At which share of O replaced by N does the gap between filled and empty levels of Ta2O5 (Cmmm) reach 2.15 eV, within 0.10 eV? Calculations with WC in Quantum ESPRESSO answer this. A prior relaxation with PBEsol fixes the crystal structures used here. Each candidate setting must come from this list: 0, 5, 10 and 20 %.

The search opens at 20 % with a result of 0.00 eV. The search starts at an extreme setting, and the value there is too low. That leaves only one direction to go. Setting 10 % comes next and yields 0.46 eV. The last step went the right way but not far enough, so we move on to 5 %. It gives 0.69 eV. The direction is right, the distance not yet. At 0 %, the value is 2.15 eV. The value falls inside the tolerance around the target, which ends the search after four runs.

The table that follows brings the runs together in the order in which we performed them.

```
share replaced (%)  gap between filled and empty levels (eV)
20                                                      0.00
10                                                      0.46
5                                                       0.69
0                                                       2.15
```